# A chosen volume per atom for LiIn2CuTe4 (I-4), reached by varying the biaxial strain in the (001) plane

We look for the biaxial strain in the (001) plane that brings the volume per atom of LiIn2CuTe4 (I-4) to 31.44 Å³ (tolerance 0.04 Å³), calculating with PBEsol in the unnamed plane-wave code. The available settings are 0, +1, +2 and +3 %, and no others.

We start at 0 % and get 30.81 Å³. So far the result is too low. We know that stretching a crystal usually gives it more volume. That points to +2 %, which gives 31.30 Å³.

Drawing a straight line through the last two results gives roughly +2.6 %. The nearest setting we can use is +3 %, and it gives 31.52 Å³. No setting meets the target. +2 % and +3 % are neighbours, and 31.44 Å³ lies between their results, but neither is within the tolerance. The closest is +3 %, at 31.52 Å³. A straight line between the two reaches 31.44 Å³ at about +2.6 %.